Among 14 crystals with the fluorite structure, I want the one whose maximum zone-centre phonon frequency without LO shift comes to 557.46 cm⁻¹ within 30.00 cm⁻¹. The maximum zone-centre phonon frequency without LO shift is calculated with MACE-MPA-0 in MACE, candidate by candidate. From earlier calculations I already have the volume per atom of each candidate:

```
candidate  volume per atom (Å³)
CoMo2                      15.5
TiSi2                      16.6
CoSi2                      13.0
VO2                         9.2
NbH2                        7.9
ZrO2                       11.4
LaH2                       14.8
CoCu2                      14.6
CoGe2                      15.1
PtSn2                      23.5
ZrS2                       20.5
RuSi2                      15.3
SnO2                       11.0
NiMo2                      15.7
```

Among crystals with the fluorite structure, a larger volume per atom has mostly gone with a lower maximum zone-centre phonon frequency without LO shift in earlier results, so I let the volume per atom guide my choice. For CoGe2, the first candidate, the maximum zone-centre phonon frequency without LO shift is 216.16 cm⁻¹. The result is too low. Next is SnO2, with a volume per atom of 11.0 Å³, which is smaller. It gives 528.73 cm⁻¹. This is the crystal I was looking for, and the search ends after two runs.